Here 11 arsenic-doped crystals are searched for a maximum gap near the Fermi level of 0.772 eV, within 0.100 eV. r2SCAN+rVV10 runs in the unnamed plane-wave code take them one after another. The change in volume per atom of every candidate is known from earlier calculations and listed below.

```
candidate   crystal structure                      defect  change in volume (%)
Cu2ZnSnS4                 I-4  As-doped, cell of 32 atoms                 2.488
W4SeS7                   P3m1  As-doped, cell of 48 atoms                -0.187
ZnCN2                   I-42d  As-doped, cell of 32 atoms                 5.349
ZnAl2O4                spinel  As-doped, cell of 28 atoms                 3.565
Ge4SnTe4Se                R3m  As-doped, cell of 30 atoms                -2.894
MgO                 rock salt  As-doped, cell of 54 atoms                 2.274
Ga3Se2S                  P3m1  As-doped, cell of 36 atoms                -0.816
AlGaCu2Se4                I-4  As-doped, cell of 32 atoms                 0.024
Cu2SiS3                Cmc2_1  As-doped, cell of 36 atoms                 0.950
MnCN2                    R-3m  As-doped, cell of 32 atoms                 5.286
BiFeO3                    R3c  As-doped, cell of 40 atoms                 3.060
```

Earlier results for arsenic-doped crystals show that a larger change in volume per atom mostly goes with a larger maximum gap near the Fermi level. This guides the choice.

First up: As-doped ZnCN2. Result: 2.998 eV.

The last result is above the target, so the search moves to a smaller change in volume per atom. As-doped AlGaCu2Se4, with 0.024 %, gives 1.023 eV.

Joining the last two results by a straight line points to a change in volume per atom of roughly -0.653 %. As-doped Ga3Se2S lies nearest with -0.816 % and yields 0.820 eV.

With this result, the crystal sought is identified.